The target is a lattice parameter a of 2.661 Å for CoRh (P4/mmm), within 0.002 Å. To find the pressure that gives it, runs with CHGNet 0.3.0 in the chgnet package were made. Only the following settings are available for the runs: 0, 3, 6 and 12 GPa.

The search begins at 6 GPa, which gives 2.640 Å. So far the value is too low. Since pressure usually shortens the lattice parameters, the next setting lies on the side that corrects this, and 3 GPa gives 2.650 Å. A straight line through the last two runs reaches the target at about −0.3 GPa. The nearest available setting is 0 GPa, which gives 2.662 Å. With this, the search is complete after three runs.